At what share of Al replaced by Ga does the density of Al2AsP (Pmc2_1) reach 3.83 g/cm³, within 0.08 g/cm³? Calculations with MACE-MPA-0 in MACE 0.3.16 answer this. Only a limited set of settings is available. It consists of 0, 25, 50, 75 and 100 %.

At 75 %, the first run gives 4.17 g/cm³. Above target. To learn which way to move, a second run is made at 50 %. It gives 3.78 g/cm³. That is close enough to 3.83 g/cm³. The search stops after two runs. For exactly 3.83 g/cm³, interpolation between runs gives about 53.2 %.